### Finding a suitable transverse speed of sound among crystals that contain nitrogen

We have 15 crystals that contain nitrogen and want one whose transverse speed of sound is 2.660 km/s, give or take 0.090 km/s. The transverse speed of sound is calculated with UPET at the PET-OMAD-S level, one crystal at a time. From earlier calculations we already know the volume per atom of each candidate:

\begin{tabular}{lrr}
\hline
candidate & structure & volume per atom (Å³) \\
\hline
GaAlN2 & Cm & 10.9 \\
Ti2PN & R-3m & 11.9 \\
Y2Al3Ga3N8 & Pm & 12.0 \\
Ga6As5N & P31m & 20.3 \\
Zr4AlInN2 & P-6m2 & 16.5 \\
Hf2TaC2N & P3m1 & 11.5 \\
AlGaInN3 & P3m1 & 12.4 \\
AlGa2As2N & I-4m2 & 18.4 \\
Y2Sc2AlN5 & R3m & 11.8 \\
B5As2PN2 & R3m & 10.0 \\
Y6AlGaN8 & C2/m & 12.9 \\
In4As2PN & Pm & 23.9 \\
SiGe5N8 & I-4 & 11.0 \\
Sr3CaBr2N2 & Pm & 22.8 \\
Ti3CN2 & C2/c & 9.5 \\
\hline
\end{tabular}

In earlier results for crystals that contain nitrogen, the volume per atom and the transverse speed of sound mostly move in opposite directions, with a larger volume per atom going with a lower transverse speed of sound. This tells us which candidate to pick.

We start with Y6AlGaN8, whose transverse speed of sound comes out as 3.667 km/s.

We are above the target, so we go to Zr4AlInN2, whose volume per atom is larger at 16.5 Å³. This gives 3.457 km/s.

That is too high, so we pick a crystal with a larger volume per atom: Ga6As5N, whose volume per atom is 20.3 Å³. It gives 2.717 km/s.

This is within the tolerance, so this crystal is the one we were looking for.